Searching sheets that contain gallium for a wanted ionisation energy

Using r2SCAN in the unnamed code, we calculate the ionisation energy of 13 sheets that contain gallium one by one until we find an ionisation energy of 5.053 eV within 0.070 eV. The table below lists the band gap for each candidate, taken from earlier calculations.

```
candidate      band gap (eV)
GaAlN2                   3.2
GaAl3N4                  3.3
GaSe                     2.5
Al7GaTe2Se2S4            1.8
GaTeCl                   2.7
Ga2Sb4Te9                0.5
GaCl3                    4.5
Ga2In2Te2SeS             1.7
Ga3Te2Se                 1.9
Ga3AlN4                  3.0
GaInS2                   2.3
ZnGa2Se4                 0.9
ZnGa2S4                  1.7
```

For sheets that contain gallium, earlier results suggest a simple rule: a larger band gap usually means a higher ionisation energy. We let this rule steer the search.

For GaInS2, the first crystal we calculate, the ionisation energy is 6.562 eV. That is too high, so the next candidate has a smaller band gap: Ga2Sb4Te9, with 0.5 eV. It gives 4.955 eV. A straight line through the last two results puts the target at a band gap of about 0.6 eV. Of the crystals left, ZnGa2Se4 comes nearest (0.9 eV), and it gives 5.048 eV. We have found the crystal we were looking for, after three runs.